### Target Young's modulus among crystals of space group Pmmm

The aim is to find, among 13 crystals of space group Pmmm, a crystal whose Young's modulus is 178.92 GPa within 7.00 GPa. Each candidate is calculated in turn with MACE-MPA-0 in MACE 0.3.16. The volume per atom of each candidate is known from earlier calculations. The values are listed below.

```
candidate	volume per atom (Å³)
Al7Cu4Ir	16.196
Ti3TaSi4	14.842
Zr2TiNbN4	11.354
MnNi2Mo	12.457
Ba3SrBiSb	43.193
BaSrCuO3	16.332
ZrGeO4	11.664
Zr2SiGe	18.743
HfTiNb2O8	12.073
NbMoB4	9.099
ScAlIn2N4	11.570
Fe3Ni8Pt	11.642
MnCo4Pd2Pt	13.155
```

Among crystals of space group Pmmm, a larger volume per atom mostly goes with a lower Young's modulus. This is known from earlier results. We use it to choose the next candidate.

1. The first calculation, for Ba3SrBiSb, gives 31.46 GPa.
2. The value lies below the target. The next choice is Zr2SiGe, with a smaller volume per atom of 18.743 Å³. It gives 119.12 GPa.
3. Too low a result calls for a smaller volume per atom. The candidate MnCo4Pd2Pt, at 13.155 Å³, gives 220.95 GPa.
4. A linear estimate gives a volume per atom of about 15.461 Å³. Among the remaining candidates, Ti3TaSi4 comes closest at 14.842 Å³. It gives 153.33 GPa.

By the search rule and the results so far, the wanted crystal should have a volume per atom from 13.155 Å³ to 14.842 Å³. Among the untried candidates, none has a volume per atom in this range. The search therefore ends here. The closest result is 153.33 GPa, obtained for Ti3TaSi4.